Finding a crystal with a chosen mean nearest-neighbour distance among crystals that contain cadmium

Here 8 crystals that contain cadmium are checked one at a time for a mean nearest-neighbour distance of 2.587 Å, to within 0.030 Å, using MACE-MPA-0+D3(BJ) in MACE 0.3.16. Already known for all candidates is the mean atomic mass, listed below.

<table>
<tr><th>candidate</th><th>structure</th><th>mean atomic mass (u)</th></tr>
<tr><td>MgCd3Se2S2</td><td>Cmm2</td><td>72.95</td></tr>
<tr><td>Nb2ZnCdS7</td><td>C2</td><td>53.46</td></tr>
<tr><td>CdHg2Se3</td><td>P3m1</td><td>125.08</td></tr>
<tr><td>BeCdTeSe</td><td>P3m1</td><td>82.00</td></tr>
<tr><td>BeCd2HgTe4</td><td>Pmm2</td><td>118.10</td></tr>
<tr><td>Cs2CdS2O6</td><td>R-3m</td><td>48.94</td></tr>
<tr><td>CdHgS2</td><td>Ima2</td><td>94.28</td></tr>
<tr><td>CdAl2O4</td><td>spinel</td><td>32.91</td></tr>
</table>

The choice is guided by earlier results for crystals that contain cadmium. There, crystals with a higher mean atomic mass mostly had a larger mean nearest-neighbour distance. The search opens with Nb2ZnCdS7, whose mean nearest-neighbour distance is 2.314 Å. That is below the target. A crystal with a higher mean atomic mass should help, so BeCdTeSe (82.00 u) is next, giving 2.459 Å. Drawing a straight line through the last two results, the target should lie near a mean atomic mass of 107.19 u. The closest remaining candidate is BeCd2HgTe4 (118.10 u), which gave 2.640 Å. Since the result is too high, we turn to CdHgS2, which has a lower mean atomic mass (94.28 u). It gives 2.549 Å. The search stops here without a match. Going by the results so far and the rule behind the search, the crystal we want should have a mean atomic mass between 94.28 u and 118.10 u, but none of the untried candidates falls in that range. The closest result was for CdHgS2, at 2.549 Å.